The question is which of 16 crystals of space group Pm has a Debye temperature of 441.9 K, within 10.0 K. We calculate the Debye temperature with PET-OMat-S in UPET, one candidate at a time. We start from the mean nearest-neighbour distance of each candidate, which earlier calculations provide:

```
candidate      mean nearest-neighbour distance (Å)
Fe3Co4Pd                                      2.44
ZrWO5                                         1.93
HfMoN                                         2.13
Mg3Zn2Cd3Te8                                  2.76
HfCoIr2Si4                                    2.37
Ni3Pt5Si3Ge                                   2.37
Sc3Al3In2N8                                   1.99
Zn3Pt3Sn2                                     2.67
Ni2Ir2Si3Ge                                   2.36
La2ScFeO6                                     2.06
SiGe5SnC5                                     1.95
Ta2WCN2                                       2.09
MgZnCd2Se4                                    2.57
CoAgPdSn                                      2.67
AlGa2BiP4                                     2.42
Ba2Mg3ZrHfCo2                                 2.82
```

Among crystals of space group Pm, a larger mean nearest-neighbour distance has mostly gone together with a lower Debye temperature in earlier results. That trend helps decide which candidate to try next.

A first run for CoAgPdSn yields 209.1 K.

The result is below the target, which points to a crystal with a smaller mean nearest-neighbour distance. Next is Ta2WCN2 (2.09 Å), giving 497.1 K.

From a linear estimate through the last two points, the target corresponds to a mean nearest-neighbour distance near 2.20 Å. The closest candidate left is HfMoN, at 2.13 Å, which yields 436.0 K.

This crystal is the one we were looking for, so the search stops here.